Task: find, among 14 crystals of three elements, a crystal whose effective hole mass is 2.20 mₑ (tolerance 0.10 mₑ). Method: WC, program: SIESTA 5.4.2, one candidate per run.

The following table lists the minimum direct gap of each candidate, known from earlier calculations.

```
candidate           minimum direct gap (eV)
MgCO3 (R-3c)                          5.476
MgHgTe2 (P3m1)                        0.478
MgSnAs2 (I-42d)                       0.413
SrLi4N2 (I4_1/amd)                    1.168
YAl3N4 (Pm-3m)                        1.386
MgZn2Se3 (Imm2)                       1.692
Sn2SeO3 (R-3m)                        1.535
Sc5AlN6 (P-6m2)                       1.391
ZrSiO4 (I4_1/amd)                     4.827
Rb2CaH4 (I4/mmm)                      3.166
Li2HCl (R-3m)                         3.950
Cs2BrF (Heusler)                      4.867
Al2AsP (R3m)                          2.172
MgZnSe2 (Pmn2_1)                      1.887
```

The choice is guided by earlier results for crystals of three elements: in these, a larger minimum direct gap mostly comes with a larger effective hole mass. The search begins with MgZn2Se3, which gives 0.31 mₑ. Too low, so a larger minimum direct gap is chosen: ZrSiO4, at 4.827 eV. Result: 2.20 mₑ. This crystal meets the target 2.20 mₑ within the tolerance, so it is the one sought. The search ends after two runs.